### Dependence of the density of ZrTiN2 (P4/mmm) on pressure

For ZrTiN2 (P4/mmm), we seek the pressure giving a density of 6.55 g/cm³, with a tolerance of 0.01 g/cm³, from PET-OMAD-S calculations carried out in UPET 0.3.1. Calculations are available only at 0, 1.5, 3 and 6 GPa.

The first run, at 0 GPa, gives 6.51 g/cm³.
The value so far is too low. Since pressure raises the density, the next run used 1.5 GPa, which gave 6.55 g/cm³.
This value falls within the tolerance, and no further runs are needed.